Selecting from crystals of two elements by maximum atomic spin moment

Which of 14 crystals of two elements has a maximum atomic spin moment of 1.2 μB, within 0.3 μB? The maximum atomic spin moment is calculated for one candidate at a time with WC in PySCF. All calculations start from geometries previously relaxed with PBEsol. Earlier calculations provide the density of states near the Fermi level for every candidate, as given in the following table.

```
candidate    structure  DOS within 0.2 eV of the Fermi level (states/eV per atom)
GdRh5           P6/mmm                                                       1.25
HfCu         CsCl type                                                       1.24
FeB               Pnma                                                       0.75
NdB6             Pm-3m                                                       0.63
GdZn2      cubic Laves                                                       0.59
Fe3Si            Fm-3m                                                       0.71
GdNi2      cubic Laves                                                       0.49
MoP        zinc blende                                                       1.07
GdP          rock salt                                                       0.12
CoSi         CsCl type                                                       0.77
GdPt2      cubic Laves                                                       0.44
CoCu           WC type                                                       0.91
CePt         CsCl type                                                       3.10
Ru3Si            Fm-3m                                                       1.28
```

Earlier results for crystals of two elements show that those with a higher density of states near the Fermi level mostly have a smaller maximum atomic spin moment. This relation guides the choice of the next candidate. The first candidate is GdPt2, with a maximum atomic spin moment of 7.0 μB. The result is too high, so a crystal with a higher density of states near the Fermi level is taken next: Ru3Si, with a density of states near the Fermi level of 1.28 states/eV per atom. It gives 1.1 μB. After two runs, Ru3Si is found to meet the target of 1.2 μB, with 1.1 μB.